At which biaxial strain in the (100) plane does the band gap of Na2Si2Se5 (Cmcm) reach 3.490 eV, within 0.008 eV? We answer this with HSE06@PBE calculations in GPAW 26.7.0. The geometries used here come from earlier relaxations with PBEsol. Runs can be performed at -2.25, -1.5, -0.75 and 0 %, but not at any intermediate setting.

Our first run is at -1.5 % and gives 3.439 eV. This is too low, and one run does not show which way to go, so we try -2.25 %, which gives 3.362 eV. Fitting a straight line to the last two runs gives about -1.00 %. Running at -0.75 %, the nearest setting, yields 3.493 eV. This is within the tolerance, so the search ends here after three runs.